### Which of the crystals that contain potassium has the minimum direct gap we want

The goal is to find, among 11 crystals that contain potassium, one with a minimum direct gap of 3.02 eV to within 0.20 eV. We compute the minimum direct gap candidate by candidate, using HSE06@PBE in GPAW. Just so it's clear where the structures come from, they had been relaxed with PBE beforehand, not with the method used for these values.

Each candidate comes with a known mean atomic mass:

```json
[
  {"candidate": "K4LiInF8 (C2/m)", "mean atomic mass (u)": 30.72},
  {"candidate": "KLaSn2O6 (Fm-3m)", "mean atomic mass (u)": 51.14},
  {"candidate": "KAgN2O4 (Cm)", "mean atomic mass (u)": 29.87},
  {"candidate": "KSbO2 (R-3m)", "mean atomic mass (u)": 48.21},
  {"candidate": "KAgPdBr4 (Pmmm)", "mean atomic mass (u)": 81.86},
  {"candidate": "KLaZr2O6 (Pmma)", "mean atomic mass (u)": 45.64},
  {"candidate": "K2NaYF6 (Fm-3m)", "mean atomic mass (u)": 30.41},
  {"candidate": "K4BeAsP (R3m)", "mean atomic mass (u)": 38.76},
  {"candidate": "RbKAu6S4 (Cm)", "mean atomic mass (u)": 119.55},
  {"candidate": "K2PdCl4 (P4/mmm)", "mean atomic mass (u)": 46.63},
  {"candidate": "KAuO5 (Ibam)", "mean atomic mass (u)": 45.15}
]
```

Here is what guides the choice: among crystals that contain potassium, a higher mean atomic mass mostly goes with a smaller minimum direct gap, going by earlier results.

The first candidate is KLaZr2O6, and it gives 5.34 eV.

The value is too high. A crystal with a higher mean atomic mass is taken next, KAgPdBr4 (81.86 u), and gives 2.29 eV.

The result lies below the target. The next candidate therefore has a lower mean atomic mass, namely KLaSn2O6 at 51.14 u, and gives 2.81 eV.

Below the target. Next is KSbO2, whose mean atomic mass is lower at 48.21 u, giving 2.51 eV.

Here the rule of thumb fails, since KSbO2 ends up further from the target, so something besides the mean atomic mass plays a part. Since we fell short, we look for a lower mean atomic mass. K2PdCl4, at 46.63 u, gives 3.14 eV.

Here we have it: this crystal is the one we wanted.